## The Young's modulus of crystals of three elements and the search for a specified value

The task is to identify which of 9 crystals of three elements has a Young's modulus of 46.0 GPa, within 10.0 GPa. The Young's modulus is calculated with PET-MAD-S 1.6 in UPET, one candidate at a time. Earlier calculations provide the volume per atom for every candidate, as given in the following table.

| candidate | structure | volume per atom (Å³) |
|---|---|---|
| Ti3CN2 | P-3m1 | 9.79 |
| Si4PbC5 | I-4 | 11.66 |
| CsCdF3 | cubic perovskite | 17.89 |
| In4Sb3As | P-4m2 | 33.22 |
| Th4As3P | Im-3m | 23.68 |
| KHCl2 | I4/mcm | 23.46 |
| AlGa4P5 | Imm2 | 20.29 |
| NbW2Mo | Pm | 16.37 |
| Ag9AuBi2 | Cmmm | 19.42 |

In earlier results for crystals of three elements, the crystals with a larger volume per atom mostly have a lower Young's modulus. The search makes use of this.

1. The search begins with CsCdF3, which gives 70.1 GPa.
2. Since the result is too high, the search moves to a larger volume per atom. The candidate Ag9AuBi2, whose volume per atom is 19.42 Å³, gives 49.9 GPa.

This crystal therefore meets the target of 46.0 GPa, and the search concludes after two runs.